This experiment searches 11 crystals of space group P4_132 for a volume per atom of 12.14 Å³, with a tolerance of 0.10 Å³. The volume per atom of each candidate is obtained separately with PBE in VASP 6.6.1. Already available for all candidates is the mean atomic mass, tabulated below.

```json
[
  {"candidate": "V3Zn2C", "mean atomic mass (u)": 49},
  {"candidate": "Ga2Fe3C", "mean atomic mass (u)": 53},
  {"candidate": "Ta3Mn2C", "mean atomic mass (u)": 111},
  {"candidate": "Ni2Mo3C", "mean atomic mass (u)": 70},
  {"candidate": "V2W3C", "mean atomic mass (u)": 111},
  {"candidate": "Cr3Re2B", "mean atomic mass (u)": 90},
  {"candidate": "Co2Mo3C", "mean atomic mass (u)": 70},
  {"candidate": "V3Re2B", "mean atomic mass (u)": 89},
  {"candidate": "Cr3Fe2B", "mean atomic mass (u)": 46},
  {"candidate": "Mn", "mean atomic mass (u)": 55},
  {"candidate": "Fe2Mo3B", "mean atomic mass (u)": 68}
]
```

For crystals of space group P4_132, previous results show that the volume per atom is mostly larger where the mean atomic mass is higher. The next candidate is chosen with this in mind.

1. The first candidate is Cr3Fe2B, and its volume per atom comes out at 10.72 Å³.
2. Since the value lies below the target, Ni2Mo3C is chosen for its higher mean atomic mass of 70 u. Its result is 12.41 Å³.
3. The last two results, taken on a straight line, point to a mean atomic mass of about 66 u. The next candidate is therefore Fe2Mo3B (68 u), giving 13.04 Å³.
4. The result for Fe2Mo3B moved away from the target, contrary to the working rule, so the mean atomic mass is not all that counts. The search continues. Since the value lies above the target, V3Zn2C is chosen for its lower mean atomic mass of 49 u. Its result is 12.17 Å³.

This is the crystal that was sought, and the search ends.